The question is this. Which of 11 crystals of two elements has an electronic permittivity of 3.95, within 0.10? The electronic permittivity is calculated for one candidate at a time, with r2SCAN+D4 in the unnamed code. The table below gives the minimum direct gap of each candidate, taken from earlier calculations.

| candidate | structure | minimum direct gap (eV) |
|---|---|---|
| ZnS | zinc blende | 2.75 |
| MgO | wurtzite | 4.25 |
| MgSe | zinc blende | 3.38 |
| AlN | wurtzite | 4.95 |
| ZnS | wurtzite | 2.83 |
| CaF2 | Pnnm | 7.62 |
| ZnO2 | Pa-3 | 3.04 |
| CdS | zinc blende | 1.57 |
| Si3N4 | P31c | 5.41 |
| RbCl | rock salt | 5.59 |
| AcCl3 | P6_3/m | 5.64 |

Among crystals of two elements, a larger minimum direct gap mostly goes with a lower electronic permittivity. We use this to guide the search. The starting candidate is AcCl3. The value obtained is 3.26. This is too low. The next candidate should have a smaller minimum direct gap. We take AlN, with a minimum direct gap of 4.95 eV. It gives 4.19. Drawing a straight line through the last two points, we expect the target at a minimum direct gap of roughly 5.13 eV. We take Si3N4 (5.41 eV), the nearest remaining. The result is 4.01. This crystal meets the requirement, and the search ends.